Crystals that contain mercury: locating a crystal by its bulk modulus

Question: which of 9 crystals that contain mercury has a bulk modulus of 61.5 GPa, within 0.5 GPa? Bulk modulus was calculated one candidate at a time with PET-OMat-S in UPET. Each candidate already has a calculated mean nearest-neighbour distance from earlier work. These are the values:

```
candidate            mean nearest-neighbour distance (Å)
Mg3Zn2Hg3Se8 (Cmm2)                               2.5587
Cd3Hg3SeS5 (Cm)                                   2.5904
Zn5Hg3Te8 (P3m1)                                  2.7134
Zn2CdHg3Te3S3 (Cm)                                2.5286
Mn2HgTe3 (Imm2)                                   2.7601
CdCu2HgS4 (P3m1)                                  2.3723
CdHgTeSe (Pmm2)                                   2.7570
MgHg3Te2Se2 (P3m1)                                2.7579
GaHgRe2 (P4/mmm)                                  2.6904
```

In crystals that contain mercury, the mean nearest-neighbour distance and bulk modulus have mostly moved in opposite directions in earlier results: a larger mean nearest-neighbour distance, a lower bulk modulus. That is used to pick the next candidate.

The calculated bulk modulus of MgHg3Te2Se2, the first candidate, is 36.8 GPa. Below target, so the next candidate has a smaller mean nearest-neighbour distance: CdCu2HgS4 at 2.3723 Å. It gives 61.5 GPa. That is close enough to 61.5 GPa to be within the tolerance, so this crystal is the one sought.